## Locating the strain along [1-100] under uniaxial stress at which Zn3CdS4 (P3m1) reaches a target density

For Zn3CdS4 (P3m1), we vary the strain along [1-100] under uniaxial stress until the density matches 4.314 g/cm³ within 0.004 g/cm³. All runs use r2SCAN in the unnamed code. The available settings are limited to -2.4, -1.2, 0, +1.2 and +2.4 %.

A first run at +2.4 % gives a value of 4.291 g/cm³. The current value is too low. Since stretching a crystal usually lowers its density, the next run uses 0 % and gives 4.332 g/cm³.

The last two runs define a straight line that meets the target at about +1.1 %. We therefore calculate at +1.2 %, the nearest option, which gives 4.312 g/cm³. We reach the target at +1.2 % with 4.312 g/cm³, using three runs altogether.